**The volume per atom of Na2ZnBr4 (Pnma) as a function of biaxial strain in the (001) plane**

We want to find the biaxial strain in the (001) plane at which the volume per atom of Na2ZnBr4 (Pnma) comes to 28.877 Å³, to within 0.060 Å³, and use PBEsol calculations in VASP for this purpose. Runs exist for -1.6, -0.8, 0, +0.8 and +1.6 % and for no other settings, so the question has to be answered on this grid.

We start at +1.6 % and obtain 30.011 Å³. As stretching a crystal usually gives it more volume, and the present value is too high, the search moves towards +0.8 %. With this setting we obtain 29.717 Å³. Drawing a straight line through the last two results, we expect the target near -1.49 %. We run the closest available setting, -1.6 %, and obtain 28.839 Å³. This result is close enough to the target of 28.877 Å³, and the search stops after three runs.